Finding the biaxial strain in the (0001) plane that gives Cd2TeSe (P3m1) a chosen band gap

Runs in VASP 6.6.1 with r2SCAN are used to find the biaxial strain in the (0001) plane at which the band gap of Cd2TeSe (P3m1) comes to 0.677 eV, to within 0.004 eV. The choice is restricted to -1.5, 0, +1.5 and +3 %.

The search begins at 0 %, which gives 0.653 eV. Too low. The direction is not yet known, so a second run is made at +3 %. It gives 0.693 eV. A straight line through the last two runs reaches the target at about +1.8 %. The nearest available setting, +1.5 %, gives 0.679 eV. This lies close enough to the target of 0.677 eV, and the search stops after three runs.

Each run is listed below in the order it was done.

| strain (%) | band gap (eV) |
|---|---|
| 0 | 0.653 |
| 3 | 0.693 |
| 1.5 | 0.679 |